For BaS (rock salt), the thickness of a film with (001) faces is sought at which a minimum direct gap of 2.263 eV is obtained, with a tolerance of 0.005 eV. All runs were carried out with PBE in PySCF 2.15.1. The set of settings for which runs are possible is limited to 9.6, 12.9, 16.1 and 19.3 Å.

A first run at 12.9 Å gives 2.215 eV. A second run is required because the first value lies below the target and a single point does not indicate the direction. At 9.6 Å, 2.260 eV is obtained. Since the deviation from 2.263 eV is within the tolerance, this setting was accepted and the search was terminated after two runs.